For Ti3Nb2C2N3 (Imm2), we look for the share of Ti replaced by Hf at which the density comes to 10.843 g/cm³, within 0.300 g/cm³. Each run is a calculation with PBEsol in VASP 6.6.1. Calculations are available only at the following settings: 0, 33.3, 66.7 and 100 %.

We start at 33.3 % and obtain 8.332 g/cm³. Too low, then. One result alone does not show the direction, so the next run is at 0 %. The result is 6.540 g/cm³. Taking the last two runs and joining them with a straight line, we expect the target at roughly 80 %. The closest available setting, 66.7 %, gives 10.014 g/cm³. The change was in the right direction but not large enough. So we move further, to 100 %, which gives 11.584 g/cm³. No available setting meets the target. The neighbouring settings 66.7 % and 100 % give results on either side of 10.843 g/cm³, yet both fall outside the tolerance. The nearest is 100 %, with 11.584 g/cm³, and linear interpolation between the two places the target at about 84 %.